This search looks for the pressure at which the band gap of La2ScAl3O9 (Cmmm) comes to 2.202 eV, within 0.005 eV. Each run uses PBEsol in SIESTA. Before these calculations, the structures had been relaxed with PBE. Only the values 0, 2, 4 and 8 GPa can be sampled in the calculations.

The first run, at 0 GPa, gives 2.188 eV. Run one used the outermost setting, and the value came out too low. The remaining settings are all on one side. The search moved to 2 GPa. This run gave 2.211 eV. The results for 0 GPa and 2 GPa lie on either side of the target of 2.202 eV. These settings are neighbours. Neither is within the tolerance, so no setting fits. The nearest result is 2.211 eV, from 2 GPa. Between the two, a straight line reaches the target at about 1.2 GPa.